To find a crystal among 13 crystals that contain gallium whose formation energy is -2.51 eV/atom, within 0.08 eV/atom, we run PBEsol calculations in Quantum ESPRESSO 7.5 for one candidate at a time.

The following table gives the known mean atomic mass for every candidate.

```
candidate      structure  mean atomic mass (u)
GaIn5N6             P3m1                 60.66
Y2GaBN4             P3m1                 39.30
V3Ga3N8               Pm                 33.86
AlGa3Sb2N2          Pmm2                 63.46
GaInSb2              R3m                107.02
YSc2GaN4           I-4m2                 38.07
Ga4SbN3             P3m1                 55.33
YGaIn2N4              Pm                 55.54
GaBiO3               R3c                 65.34
Sc2AlGa3P5N         P31m                 41.24
Ga2In4SbAs2P3         Cm                 80.27
Mg3AlGaO6            R3m                 24.15
V2GaInO8             P-1                 34.53
```

For crystals that contain gallium, a higher mean atomic mass mostly goes with a higher formation energy, as earlier results show. We use this to choose among the candidates. The first candidate is Sc2AlGa3P5N, and its formation energy comes out as -0.49 eV/atom. This is too high, so we turn to a crystal with a lower mean atomic mass: Mg3AlGaO6, with 24.15 u. It gives -2.52 eV/atom. This crystal is the one we were looking for, found after two runs.